One of 8 crystals that contain oxygen is wanted with an effective electron mass of 0.388 mₑ, within 0.007 mₑ. Candidates are calculated one at a time with PBE+D3(BJ), using VASP 6.6.1. The geometry of each crystal came from an earlier relaxation with r2SCAN, a method other than the one used for the values here.

Each candidate's band gap has been calculated before, and those values are collected below.

```
candidate     structure  band gap (eV)
MgGa2O4            Imma           2.77
LaLuAl2O6         P-3m1           3.34
MgZnSiO4           Imma           3.22
ZnCdSiO4           Imma           1.66
In4Te5O              Cm           0.66
SiO2           P6_3/mmc           5.46
MgSiO3           P2_1/c           4.89
MgZn2CdSi2O8       C2/m           2.31
```

Past results for crystals that contain oxygen suggest that a larger band gap mostly comes with a larger effective electron mass. The search leans on that tendency when picking candidates. First in line is MgZnSiO4, with a calculated effective electron mass of 0.344 mₑ. That is too low, so the next candidate should have a larger band gap: LaLuAl2O6, with 3.34 eV. It gives 0.389 mₑ. The search ends with LaLuAl2O6, which gives 0.389 mₑ, close enough to 0.388 mₑ, after two runs in all.